# Adjusting the pressure to obtain a target mean nearest-neighbour distance for AlCu2Ag (R3m)

To locate the pressure giving a mean nearest-neighbour distance of 2.5087 Å (within 0.0020 Å) for AlCu2Ag (R3m), a series of PBEsol calculations was run in VASP. The grid of settings comprised 0, 1.5, 3, 4.5 and 6 GPa only.

At 0 GPa, the initial calculation yielded 2.5264 Å.

The result was too high. It is known that pressure usually brings the atoms closer together. The search therefore moved to 3 GPa, and this run gave 2.5095 Å.

The value was within the tolerance, and the search was complete after two runs.